At which pressure does the volume per atom of TaInSe4 (P-6m2) reach 21.6 Å³, to within 0.1 Å³? Calculations with PBE+D3(BJ) in GPAW 26.7.0 can answer that. The calculations can only be run at a fixed set of settings: 0, 0.5, 1 and 2 GPa.

A first calculation is made at 0 GPa. It returns 22.7 Å³.
It is well established that pressure lowers the volume per atom. Given that the current value is too high, 1 GPa is the natural next choice, and it yields 22.1 Å³.
By a linear estimate from the last two runs, the target lies near 1.83 GPa. The run at 2 GPa, the nearest setting available, gives 21.7 Å³.
With that, the target of 21.6 Å³ is met within the tolerance after three runs.